# Be (hcp): choosing the share of Be replaced by Mg to obtain a given lattice parameter c

To find the share of Be replaced by Mg that brings the lattice parameter c of Be (hcp) to 3.54 Å within 0.06 Å, a series of PBE calculations was run in Quantum ESPRESSO 7.5. Calculations are, however, available only at 0, 12.5, 50, 75 and 100 %, so the answer must be drawn from these settings alone.

The first run, at 100 %, gives 5.16 Å. At the extreme setting tried first, the value came out too high. This leaves only the settings on one side of it, and of these 75 % is the next to be tried, yielding 4.68 Å. A linear estimate from the last two points places the target near 16 %, so the next run is at 12.5 %, the closest setting available. It gives 3.71 Å. Drawing a straight line through the two most recent results, one expects the target at roughly 2 %. At 0 %, the nearest available setting, the value is 3.57 Å. This falls within the tolerance, and the search concludes after four runs.

The runs described above are listed in the table below, in the order in which they were carried out.

| share replaced (%) | c (Å) |
|---|---|
| 100 | 5.16 |
| 75 | 4.68 |
| 12.5 | 3.71 |
| 0 | 3.57 |